Which of 13 crystals that contain zinc has a formation energy of -1.2226 eV/atom, within 0.0900 eV/atom? Candidates are calculated one after another with vdW-DF-C09 in SIESTA 5.4.2.

The table lists the candidates with their known mean atomic masses.

| candidate | mean atomic mass (u) |
|---|---|
| Li2ZnGeTe2Se2 (P1) | 70.63 |
| ZnO (rock salt) | 40.69 |
| Zn2SeS (Cm) | 60.45 |
| ZnHgO2 (P3m1) | 74.49 |
| ScZnGe (P-62m) | 60.99 |
| Zn2CdSnO4 (Pm) | 53.23 |
| Zn4SnS5 (R-3m) | 54.05 |
| ZnAg (CsCl type) | 86.62 |
| SrCaZnWO6 (Pc) | 47.29 |
| Zn2CuO3 (P3m1) | 40.38 |
| ZnAg3 (P6_3/mmc) | 97.25 |
| ZnNiCu2 (P4/mmm) | 62.79 |
| MgZnO2 (P3m1) | 30.42 |

The choice is guided by earlier results for crystals that contain zinc: those with a higher mean atomic mass mostly have a higher formation energy.

1. Starting with ZnHgO2 gives -0.9737 eV/atom.
2. With the result too high, ZnNiCu2 is chosen for its lower mean atomic mass of 62.79 u. It returns -0.1435 eV/atom.
3. The rule of thumb fails for ZnNiCu2, whose result moved away from the target. The search continues with this in mind, as mean atomic mass is not all that matters. Since the result exceeds the target, Zn2CuO3 follows, its mean atomic mass being lower at 40.38 u. The result is -1.2401 eV/atom.

Here the crystal that was looked for is found, and no further candidates are needed.